Target: a linear thermal expansion coefficient at 300 K of 7.82 ×10⁻⁶/K for V (bcc), to within 0.10 ×10⁻⁶/K. Variable: share of V replaced by Cr. Calculations: r2SCAN, VASP 6.6.1. Calculations are available only at 0, 25, 50, 75 and 100 %.

The search begins at 100 % with a result of 6.08 ×10⁻⁶/K. Run 1 was placed at a boundary setting and returned a value below the target. All remaining candidates lie on one side of it. The next run, at 75 %, returned 6.18 ×10⁻⁶/K. Right direction, insufficient step. Continuing to 25 % gives 7.79 ×10⁻⁶/K. This satisfies the tolerance for the target value 7.82 ×10⁻⁶/K, and the search ends after three runs.

The table below gives every run in chronological order.

| share replaced (%) | linear thermal expansion at 300 K (×10⁻⁶/K) |
|---|---|
| 100 | 6.08 |
| 75 | 6.18 |
| 25 | 7.79 |